We set out to find which share of As replaced by P gives ScAs (rock salt) a Debye temperature of 423 K, within 5 K, by calculating with PBEsol in VASP 6.6.1. The choice is limited, as the calculations can be carried out only at 0, 25, 50, 75 and 100 %.

A first calculation at 100 % comes out at 549 K. The search began at an extreme setting, and the result came out too high. That leaves settings on one side only. Trying 75 % next gives 505 K. A straight line through the last two runs reaches the target at about 28 %. The nearest available setting is 25 %, which gives 437 K. We are heading the right way but have not gone far enough, so 0 % comes next. It gives 410 K. The search ends without a match. The target of 423 K lies between the results for 0 % and 25 %, which are neighbouring settings, but neither comes within the tolerance. The closer of the two is 0 %, at 410 K, and a straight line between the two results would reach the target at about 12 %.